### Adjusting biaxial strain in the (010) plane to obtain a given density for Sc3InO6 (Cm)

The question is at which biaxial strain in the (010) plane the density of Sc3InO6 (Cm) reaches 4.47 g/cm³, within 0.01 g/cm³. I answer it with PBE calculations in Quantum ESPRESSO. The protocol allows runs at 0, +1.2, +2.4 and +3.6 % and at no other settings.

I start at +2.4 %. The result is 4.40 g/cm³. The last run left the value too low. Given that stretching a crystal usually lowers its density, the next setting should be 0 %. With it I get 4.55 g/cm³. From a straight line through the last two results, I expect the target near +1.3 %. At +1.2 %, the nearest setting I can use, the result is 4.47 g/cm³. With this the target is met, and I close the search after three runs.